The question is at which biaxial strain in the (0001) plane the volume per atom of In7As2P5 (R3m) reaches 27.925 Å³, within 0.030 Å³. I approached it with PBE calculations in VASP. Calculations can only be run at the following settings: 0, +0.5, +1 and +1.5 %.

At 0 %, the calculation gives 27.337 Å³. Because stretching a crystal usually gives it more volume, and the current value is too low, the appropriate next step is +1 %. The run there gives 27.735 Å³. A straight line through the last two runs reaches the target at about +1.48 %. The nearest available setting is +1.5 %, which gave 27.935 Å³. This lies within the tolerance, so the search ends here.